The volume per atom of crystals that contain nickel and the search for a set value

Among 11 crystals that contain nickel, we look for a volume per atom of 19.0 Å³. A deviation of up to 0.4 Å³ is accepted. Candidates are calculated one by one with BLYP, using VASP.

The table below gives the mean atomic mass of all candidates. These values are known beforehand.

| candidate | structure | mean atomic mass (u) |
|---|---|---|
| NiSi | P2_13 | 43.4 |
| NiTe | NiAs type | 93.1 |
| NiSb | NiAs type | 90.2 |
| AlNi | CsCl type | 42.8 |
| RbNiCl3 | P6_3/mmc | 50.1 |
| NiPdIrWMo | P3m1 | 127.4 |
| NiO | rock salt | 37.3 |
| Ni3Si | Cu3Au type | 51.0 |
| CaNi2 | cubic Laves | 52.5 |
| NiSi2 | fluorite | 38.3 |
| AlNi3 | Cu3Au type | 50.8 |

For crystals that contain nickel, a higher mean atomic mass mostly means a larger volume per atom. We use this to choose the next candidate.

The first candidate is CaNi2. Its volume per atom comes out at 16.2 Å³. Too low. We move to a higher mean atomic mass and pick NiSb, whose mean atomic mass is 90.2 u. This gives 19.0 Å³. This crystal meets the target of 19.0 Å³. The search ends after two runs.